**Search among films that contain gallium by electron affinity**

Among 12 films that contain gallium, a crystal with an electron affinity of 3.15 eV within 0.08 eV is sought. The electron affinity is calculated for one candidate at a time, with PBE0@PBE in GPAW. The calculations were performed on structures relaxed in advance with PBEsol.

Earlier calculations give the band gap of every candidate, as listed in the following table.

| candidate | crystal structure | film | band gap (eV) |
|---|---|---|---|
| Al2GaAs3(11-20) | P3m1 | 4.0 Å | 3.2 |
| GaInP2(110) | Pmn2_1 | 7.1 Å | 2.2 |
| GaAlN2(11-20) | P3m1 | 4.7 Å | 3.6 |
| AlGaIn2As3P(010) | Cm | 4.1 Å | 3.0 |
| Ga3AsP2(010) | Cm | 5.8 Å | 1.6 |
| Ga2SbAs(10-10) | – | 8 Å, As at the surface | 1.9 |
| AlGaB2N4(010) | Cm | 5.7 Å | 4.5 |
| GaSb(10-10) | – | 8 Å, Sb at the surface | 1.7 |
| Ga2O3(0001) | R-3c | 6.7 Å | 5.7 |
| Ga3InP4(010) | Cm | 7.8 Å | 2.6 |
| GaIn2N3(110) | – | 11 Å, Ga at the surface | 1.5 |
| GaIn3N4(10-10) | – | 12 Å, Ga at the surface | 1.5 |

The choice is guided by earlier results for films that contain gallium, in which a larger band gap mostly came with a smaller electron affinity.

Calculation of the first candidate, Ga3AsP2(010), yields 4.39 eV.

With the result too high, Al2GaAs3(11-20) is calculated next, as its band gap of 3.2 eV is larger. The value obtained is 3.09 eV.

The target of 3.15 eV is met, so this is the crystal that was looked for.